The question is at which share of Sn replaced by Ti the mean nearest-neighbour distance of GeSn3O8 (C2/m) reaches 1.9291 Å, within 0.0030 Å. We answer it with PBEsol calculations in VASP 6.6.1. Only the settings 0, 33.3, 66.7 and 100 % can be used here, so any value in between has to be judged from these runs.

Run 1 is at 0 % and yields 1.9685 Å. Starting from an extreme setting, the first result was too high. Settings on that side are exhausted by definition, so we move inward to 66.7 %. The result there is 1.9292 Å. That meets the target within the tolerance, which ends the search after two runs.